**Finding the strain along [1-100] under uniaxial stress that gives SiGe3 (P3m1) a chosen density**

At which strain along [1-100] under uniaxial stress does SiGe3 (P3m1) reach a density of 4.722 g/cm³, within 0.007 g/cm³? We answer this with Tersoff calculations in LAMMPS. Only the settings -2.4, -1.2, 0, +1.2 and +2.4 % are available for runs.

At 0 %, the first result is 4.655 g/cm³. So far the result is too low. Given that stretching a crystal usually lowers its density, −2.4 % is the natural next step, and it gives 4.721 g/cm³. With 4.721 g/cm³ at −2.4 %, the target of 4.722 g/cm³ is met after two runs.